Our aim was to find a candidate among 10 crystals of space group P4/mmm with a Sommerfeld coefficient within 0.20 mJ/(K²·mol of atoms) of 1.79 mJ/(K²·mol of atoms). The calculations were done one crystal at a time in w2dynamics with PBEsol+DMFT. The geometries were relaxed first, using r2SCAN, and then kept fixed for these calculations. The DMFT results are for the paramagnetic state at 600 K.

The table below lists the quasiparticle mass enhancement of each candidate, taken from earlier calculations.

```
candidate  mass enhancement
In6Rh                   1.0
HfTi2NbN4               1.2
SrCaRu2O6               2.3
Al3Co2Ag                1.4
Ga2CoIr                 1.6
Al5Fe3                  1.4
LaYTi2O6                1.3
TaAl3Ni2                1.1
CdCo2Si                 1.5
VAu3                    2.7
```

For crystals of space group P4/mmm, a larger quasiparticle mass enhancement usually goes along with a larger Sommerfeld coefficient, based on earlier results. This helped us choose the next candidate.

We started with LaYTi2O6, which gives 1.32 mJ/(K²·mol of atoms). This is lower than we want, so we went to Al3Co2Ag, whose quasiparticle mass enhancement of 1.4 is larger. We get 1.76 mJ/(K²·mol of atoms). So this is the crystal we were looking for.